This study addressed the thickness of a film with (10-11) faces required for a band gap of 1.76 eV in SrMg2As2 (P-3m1), within 0.01 eV. The band gap was calculated with rSCAN using VASP. The calculations were carried out on structures relaxed with HSE06. Only the settings 6.8, 10.1, 13.5 and 16.9 Å were available for the calculations.

The starting point was 13.5 Å, with a result of 1.79 eV.

The result exceeded the target. Since one run could not indicate the direction, a further run followed at 16.9 Å, which gave 1.76 eV. The run at 16.9 Å gave 1.76 eV, which met the target of 1.76 eV, after two runs in total.